Among 8 crystals that contain silicon, which one has a minimum direct gap of 2.41 eV, within 0.08 eV? PBE calculations in CP2K are run for one candidate at a time.

Known mean nearest-neighbour distance, taken from earlier calculations, per candidate:

```
candidate,structure,mean nearest-neighbour distance (Å)
SiPbC2,R3m,1.979
HfSi2GeO8,Imm2,1.819
SiGeO4,Pmn2_1,1.830
Ti2SiO6,C2,1.717
TiSi2SnO8,Immm,1.850
ZnSiO3,Ibam,1.702
ZrSi4C5,P3m1,1.922
ZrSiO4,Imm2,1.715
```

For crystals that contain silicon, earlier results indicate that the minimum direct gap is mostly smaller where the mean nearest-neighbour distance is larger. The search uses this to decide which candidate to try.

1. The first candidate is ZrSiO4. Its minimum direct gap is 4.97 eV.
2. The result is above the target. ZrSi4C5 has a larger mean nearest-neighbour distance (1.922 Å) and is tried next. It gives 0.60 eV.
3. By a straight line through the two latest results, the target lies near a mean nearest-neighbour distance of 1.836 Å. SiGeO4 is closest among the rest, at 1.830 Å, and gives 2.40 eV.

This crystal meets the target. Done.